### Reaching a chosen volume per atom in CoRuSn2 (P2_1) by adjusting biaxial strain in the (010) plane

Calculations with PBE in Quantum ESPRESSO are used to determine the biaxial strain in the (010) plane at which the volume per atom of CoRuSn2 (P2_1) comes to 17.14 Å³, within a tolerance of 0.02 Å³. For this question we are restricted to runs at -1, -0.5, 0, +0.5 and +1 %.

The first run, at 0 %, gives 16.95 Å³. The result up to this point is too low. It is known that stretching a crystal usually gives it more volume, so the setting has to be shifted accordingly, and with +0.5 % the calculation gives 17.04 Å³. If the last two results are joined by a straight line, the target falls at about +1.06 %. The closest setting on offer is +1 %, which gives 17.14 Å³. With this result inside the tolerance, the search stops, having taken three runs in total.

All of the calculations mentioned above appear in the table below, listed in the order in which they were run.

```
strain (%)  volume per atom (Å³)
0                          16.95
0.5                        17.04
1                          17.14
```